Goal: find the pressure that gives Mg3ZnO4 (P4/mmm) a band gap of 2.50 eV, to within 0.02 eV. Each run is a PBE calculation in SIESTA 5.4.2. Calculations exist for 0, 2.5, 5 and 10 GPa and for no other settings.

Starting at 2.5 GPa yields 2.60 eV. That is too high. We need a second point to see the trend and choose 5 GPa. The result is 2.69 eV.

A linear estimate from the last two runs points to about −0.3 GPa. We run the nearest setting, 0 GPa, and get 2.51 eV. This lies within the tolerance of the target. The search took three runs.

The following table gives every run in sequence.

\begin{tabular}{lr}
\hline
pressure (GPa) & band gap (eV) \\
\hline
2.5 & 2.60 \\
5 & 2.69 \\
0 & 2.51 \\
\hline
\end{tabular}